The question is at which pressure the volume per atom of BaO (rock salt) reaches 19.014 Å³, within 0.200 Å³. Calculations with rigid-ion Morse in LAMMPS answer it. Calculations can be performed at 0, 2, 4 and 8 GPa and at no other setting.

The first setting is 0 GPa. It yields 20.810 Å³.

The last result was too high. It follows from physics that pressure lowers the volume per atom. The search accordingly proceeds to 4 GPa. The run gives 19.590 Å³.

Moving on in the same direction, the next run is at 8 GPa. The result is 18.682 Å³.

The search ends without a match. The target, 19.014 Å³, falls between the results for 4 GPa and 8 GPa. These two settings are adjacent. Neither lies within the tolerance. The best result is 18.682 Å³, obtained with 8 GPa. Interpolating linearly gives about 6.5 GPa.